# The search for a specified density of states near the Fermi level among crystals that contain scandium

Which of 11 crystals that contain scandium has a density of states near the Fermi level of 0.251 states/eV per atom, to within 0.040 states/eV per atom? To answer this, the density of states near the Fermi level is calculated for one candidate at a time, with PBEsol in VASP. Before these calculations, the structures were relaxed with PBE.

The mean atomic mass of each candidate is known already. The values are these:

```
candidate,structure,mean atomic mass (u)
ScZr3N,Cmcm,67
ScZnAlPd,F-43m,61
ScVC2,R-3m,30
ScAl2As3,P-6m2,54
ScAl2Sb3,P-6m2,77
ScCu3,I4/mmm,59
ScAl2P3,P-6m2,32
ScCu,CsCl type,54
ScHf2V,Pmm2,113
MgScBiSb,P4/nmm,100
ScTi4Ta,F-43m,70
```

For crystals that contain scandium, previous results indicate that the density of states near the Fermi level is mostly higher where the mean atomic mass is higher. The search makes use of this when choosing the next crystal. The first candidate is ScAl2Sb3, whose density of states near the Fermi level comes out as 0.475 states/eV per atom. Since the value exceeds the target, the next candidate should have a lower mean atomic mass. This is ScZr3N, at 67 u, which yields 0.652 states/eV per atom. The result for ScZr3N moved away from the target, against the rule of thumb, so mean atomic mass is not all that counts. The search goes on. As the result lies above the target, the next choice is ScAl2As3, with a lower mean atomic mass of 54 u. It gives 0.237 states/eV per atom. The result fits the target, so this is the crystal in question. In all, three runs were made.